Among 11 crystals of space group R-3m, a crystal is sought whose elastic constant C13 lies within 5.00 GPa of 107.03 GPa. The elastic constant C13 is obtained candidate by candidate from MACE-MPA-0 calculations in MACE 0.3.16. For each candidate, the mean nearest-neighbour distance has been determined in earlier calculations. These values are as follows.

| candidate | mean nearest-neighbour distance (Å) |
|---|---|
| Mn2AlInCo4 | 2.4445 |
| Co2Au3 | 2.7001 |
| Sc4BN5 | 2.1694 |
| Zn12WMo | 2.7167 |
| In3AgO2 | 2.1700 |
| CsRbH2 | 3.0596 |
| NbSiO4 | 1.9611 |
| Lu2BiSb | 3.0588 |
| LaNd | 3.7124 |
| Hf3Si3N8 | 1.8993 |
| CaNiO2 | 2.2252 |

Earlier results for crystals of space group R-3m show that those with a larger mean nearest-neighbour distance mostly have a lower elastic constant C13, and this guides the choice of candidates. The first candidate is CaNiO2, whose elastic constant C13 comes out as 71.26 GPa. Because the result is too low, a candidate with a smaller mean nearest-neighbour distance followed, namely NbSiO4 with 1.9611 Å. The calculated value is 245.48 GPa. Joining the last two results by a straight line gives a mean nearest-neighbour distance of about 2.1710 Å for the target. Among those left, In3AgO2 (2.1700 Å) is nearest, and its result was 36.92 GPa. A linear estimate from the last two results suggests a mean nearest-neighbour distance of roughly 2.0998 Å. The closest remaining candidate is Sc4BN5, with 2.1694 Å, whose calculation yielded 103.89 GPa. As this agrees with the target of 107.03 GPa, the crystal in question is the one sought, found after four runs.